Matching a set maximum zone-centre phonon frequency without LO shift within a group of crystals that contain platinum

A maximum zone-centre phonon frequency without LO shift of 278.50 cm⁻¹, within 6.00 cm⁻¹, is sought among 11 crystals that contain platinum. Candidates are calculated one after another with PET-OMat-S in UPET 0.3.1.

Earlier calculations provide the mean nearest-neighbour distance of all candidates. They are collected in the table below.

```
candidate    structure  mean nearest-neighbour distance (Å)
LuCd2Pt         P4/mmm                                2.914
Ni3Pt3Sb2        P-4m2                                2.730
TiAl2CoPt2        Amm2                                2.600
Al6Cu2Pt         P-3m1                                2.515
Co2NiPt           Cmmm                                2.557
TiPt6Si2           P-6                                2.518
PdPtSiSn        Pmc2_1                                2.477
Fe3CoPt4          C2/m                                2.676
MnFe6Pt           Cmmm                                2.467
Hf2PdPtSiGe       Pmm2                                2.634
Pt4RuMoSi6          Pm                                2.441
```

Earlier results for crystals that contain platinum show that those with a larger mean nearest-neighbour distance mostly have a lower maximum zone-centre phonon frequency without LO shift. This trend guided the choice of candidates. The first candidate is Pt4RuMoSi6. Its maximum zone-centre phonon frequency without LO shift is 419.70 cm⁻¹. This is too high. A crystal with a larger mean nearest-neighbour distance is next. This is Fe3CoPt4, with a mean nearest-neighbour distance of 2.676 Å. It gives 236.15 cm⁻¹. A straight line through the last two results puts the target at a mean nearest-neighbour distance of about 2.622 Å. Of the remaining candidates, Hf2PdPtSiGe comes nearest, with 2.634 Å. It gives 276.75 cm⁻¹. This crystal is the one sought. The search needed three runs in total.